To establish the biaxial strain in the (010) plane that gives NbVO5 (Cm) a density of 4.040 g/cm³, within 0.009 g/cm³, a series of PBEsol calculations is run in VASP 6.6.1. Calculations are available only at -1.2, 0, +1.2 and +2.4 %.

Starting at 0 %, the calculation gives 4.103 g/cm³.

The value obtained so far is too high. Since stretching a crystal usually lowers its density, the next setting is +1.2 %, which gives 4.041 g/cm³. This satisfies the tolerance. The search therefore ends, having required two runs in total.